Adjusting thickness of a film with (001) faces to reach a set band gap for YbTe (rock salt)

The aim is to find the thickness of a film with (001) faces at which the band gap of YbTe (rock salt) comes to 2.32 eV, within 0.02 eV, using r2SCAN+D4 calculations in VASP. r2SCAN was used beforehand to relax the crystal structures. The accessible settings are limited to 6.2, 9.3, 12.5 and 15.6 Å, and no intermediate values can be run.

At 12.5 Å, the first run gives 1.94 eV. To find the direction, a second run is made at 15.6 Å, because the first value is too low. The result is 1.87 eV. Since the last step went the wrong way, the next run is made at 9.3 Å instead, giving 2.01 eV. Since the last step was too small, the next run goes further, to 6.2 Å, and gives 2.33 eV. This is within the tolerance of the target, and the search ends.